### Choosing thickness of a film with (110) faces to set the mean nearest-neighbour distance of VRu (CsCl type)

The aim is to find the thickness of a film with (110) faces at which VRu (CsCl type) has a mean nearest-neighbour distance of 2.5208 Å, to within 0.0020 Å. I use PBEsol in the unnamed plane-wave code. Runs are available at 4.2, 8.4, 12.6 and 16.8 Å and at no other settings.

The first run, at 12.6 Å, gives 2.5166 Å. This is too low. A single run does not tell me the direction, so I add a run at 16.8 Å and get 2.5206 Å. This result lies within the tolerance of the target, and I stop after two runs.